SiGeN2O (P2_1): lattice parameter b controlled by share of N replaced by S

Which share of N replaced by S gives SiGeN2O (P2_1) a lattice parameter b of 5.011 Å, to within 0.004 Å? PBEsol runs in VASP settle this. The accessible settings are limited to 0, 8.33, 12.5 and 25 %.

First run: 0 %, giving 4.987 Å.

Since the first run sat at one end of the range and came out too low, only the settings on the opposite side are left. 12.5 % is next and gives 5.021 Å.

By a straight line through the last two points, the target lies at about 8.8 %. 8.33 % is nearest and gives 5.011 Å.

The target 5.011 Å is met within the tolerance, and the search ends.